The search concerns YScInN3 (Imm2): which strain along [001] under uniaxial stress gives a transverse strain of -0.318 %, within 0.040 %? It is carried out with PBEsol in VASP 6.6.1. Only the settings -1.5, -0.75, +0.75 and +1.5 % can be used for runs.

First, -0.75 % is tried, giving 0.179 %. So far the result is too high. It is known that a crystal that is stretched in one direction usually shrinks across it. The next setting was therefore +1.5 %, which gave -0.345 %. The target of -0.318 % is met within the tolerance. The search is complete after two runs. Exactly -0.318 % would be expected at about +1.384 %, interpolating between runs.